Searching among crystals of space group I4/mmm that contain carbon for a crystal with a set density of states near the Fermi level

Goal: one of 8 crystals of space group I4/mmm that contain carbon with a density of states near the Fermi level of 0.285 states/eV per atom, within 0.009 states/eV per atom. Candidates are calculated singly with LDA in VASP 6.6.1. Earlier calculations provide the volume per atom for all candidates, as follows.

```json
[
  {"candidate": "Ti4TaC5", "volume per atom (Å³)": 10.0},
  {"candidate": "ScZr2C3", "volume per atom (Å³)": 12.4},
  {"candidate": "Hf4TaC5", "volume per atom (Å³)": 11.7},
  {"candidate": "Ti2NbCN2", "volume per atom (Å³)": 9.8},
  {"candidate": "Zr4TaC5", "volume per atom (Å³)": 12.2},
  {"candidate": "Ti2MoCN2", "volume per atom (Å³)": 9.4},
  {"candidate": "TaV4C5", "volume per atom (Å³)": 9.2},
  {"candidate": "Ti3VC4", "volume per atom (Å³)": 9.4}
]
```

For crystals of space group I4/mmm that contain carbon, earlier results link a larger volume per atom to a lower value of density of states near the Fermi level in most cases. I pick candidates with this in mind.

The first candidate is Ti2MoCN2, with a density of states near the Fermi level of 0.430 states/eV per atom.

That is too high, so I take a crystal with a larger volume per atom next: Hf4TaC5, whose volume per atom is 11.7 Å³. It gives 0.186 states/eV per atom.

Too low, so I move to a smaller volume per atom and pick Ti4TaC5 (10.0 Å³). The result is 0.222 states/eV per atom.

That is too low, so I take a crystal with a smaller volume per atom next: Ti2NbCN2, whose volume per atom is 9.8 Å³. It gives 0.339 states/eV per atom.

After four runs, I stopped the search at this point. The results so far and the rule guiding the search place the wanted crystal at a volume per atom between 9.8 Å³ and 10.0 Å³, yet none of the candidates I have not tried falls in that interval. The closest result was that of Ti2NbCN2, at 0.339 states/eV per atom.